Calculations with r2SCAN in VASP were used to find the biaxial strain in the (0001) plane at which Ag3AsSe3 (R3c) has a volume per atom of 23.888 Å³, within 0.006 Å³. The calculations are limited to -1.5, -0.75, 0, +0.75 and +1.5 %.

A first calculation at −0.75 % yielded 23.877 Å³.

So far the result is too low. It is known that stretching a crystal usually gives it more volume. The search therefore moves to +0.75 %. There the value is 23.966 Å³.

Because the target lies between the results for −0.75 % and +0.75 %, we chose 0 % in between. This run gave 23.907 Å³.

No available setting meets the tolerance. The results for −0.75 % and 0 %, two adjacent settings, lie on either side of 23.888 Å³. The better of these is −0.75 %, giving 23.877 Å³. Interpolating linearly between them, the target would be reached at about −0.47 %.